Screening crystals that contain gallium by mean nearest-neighbour distance

There are 12 crystals that contain gallium to choose from. We want one whose mean nearest-neighbour distance is 2.1195 Å, to within 0.0300 Å. The mean nearest-neighbour distance is calculated for each candidate in turn, with SevenNet at the SevenNet-0 level.

The table below gives the known mean atomic mass of each candidate.

```
candidate,structure,mean atomic mass (u)
V2Ga5,P4/mbm,64
GaIn2BAs4,Pm,76
Ga3InGe2S8,C222,52
InGaZnO4,Imma,45
LaZnGa,P-6m2,91
Al5GaP6,P3m1,33
CrGa2Fe,P4/mmm,62
Ga3AlN4,Pm,37
MgGa2N2F2,F-43m,33
YAl4Ga2InO12,R3,32
GaHgSn2O6,R3,60
GaIn2Cu3Se6,P-4m2,80
```

We pick candidates using earlier results for crystals that contain gallium. In that group, mean atomic masses and mean nearest-neighbour distances mostly rise together.

1. First up is Ga3AlN4, with a mean nearest-neighbour distance of 1.9367 Å.
2. Too low. We move to a higher mean atomic mass and try Ga3InGe2S8 (52 u). The result is 2.4202 Å.
3. A straight line through the last two points hits the target near a mean atomic mass of 43 u. The best remaining match is InGaZnO4, at 45 u. Its result is 2.0531 Å.

The mean atomic mass range left open by the search is 45 u to 52 u. This range follows from the results so far and the rule used to pick candidates. There are no untried candidates inside it. The search therefore ends here, after three runs. Of the crystals tried, InGaZnO4 came closest with 2.0531 Å.